In search of the right biaxial strain in the (11-20) plane: the band gap of ScInO3 (P3m1)

Calculations with GLLB-SC, performed in GPAW, are used to locate the biaxial strain in the (11-20) plane at which ScInO3 (P3m1) has a band gap of 4.047 eV, within 0.010 eV. The atomic positions and cell shapes come from a prior relaxation at the r2SCAN level. Calculations are available only at the following settings: -2.4, -1.2, 0, +1.2 and +2.4 %.

Starting at 0 % gives a value of 4.278 eV. Because the value is above the target and its trend is not yet known, the next run is placed at +2.4 %. It gives 4.046 eV. This meets the target within the tolerance, and two runs were needed in all.